The goal was to find, among 15 films with (110) faces, a crystal with an ionisation energy of 3.5 eV, give or take 0.1 eV. Candidates were calculated one by one with HSE06 in VASP. All crystal structures had been relaxed beforehand using PBE. Previous calculations supplied the starting point, namely the band gap of each candidate, listed here.

| candidate | crystal structure | film | band gap (eV) |
|---|---|---|---|
| BaS(110) | rock salt | 9.1 Å | 3.09 |
| Ba2S3(110) | I4_1md | 4.3 Å | 2.74 |
| Ge2N2O(110) | Imm2 | 11.8 Å | 2.98 |
| RbKAu2(110) | Heusler | 11.6 Å | 0.89 |
| Zn3TeSe2(110) | – | 12 Å, Te at the surface | 2.27 |
| BeS(110) | zinc blende | 12.1 Å | 3.70 |
| ZnSe(110) | zinc blende | 12.2 Å | 2.71 |
| LiInTe2(110) | I-42d | 4.6 Å | 2.45 |
| HgTe(110) | zinc blende | 4.7 Å | 1.92 |
| YSc2GaN4(110) | – | 10 Å, Ga at the surface | 0.93 |
| KCl(110) | rock salt | 11.3 Å | 5.50 |
| HfC(110) | zinc blende | 7.1 Å | 0.98 |
| AlAs(110) | zinc blende | 16.2 Å | 1.73 |
| YSc2AlN4(110) | – | 10 Å, Al at the surface | 1.46 |
| MgZn2O3(110) | Cmc2_1 | 9.7 Å | 3.47 |

Previous calculations on films with (110) faces had shown a tendency for the ionisation energy to be higher when the band gap was larger. That tendency guided which candidate came next. The calculation for ZnSe(110), the first candidate, gave 6.3 eV. With the result too high, the next pick was RbKAu2(110), whose band gap was smaller at 0.89 eV. It gave 3.5 eV. This crystal met the target, and the search ended there.